# GaIn3Se4 (P3m1): finding the strain along [0001] under uniaxial stress that gives the wanted transverse strain

Here we look for a strain along [0001] under uniaxial stress that brings the transverse strain of GaIn3Se4 (P3m1) to 0.063 %. The tolerance is 0.010 %. The runs use LDA in CP2K. Pick from -1, -0.5, +0.5 and +1 %. Those are the only settings we can run.

First run: at -1 %, we get 0.133 %.

The last value was too high. Since a crystal that is stretched in one direction usually shrinks across it, the right move is toward -0.5 %. The result there is 0.064 %. That falls within the tolerance. We are done after two runs.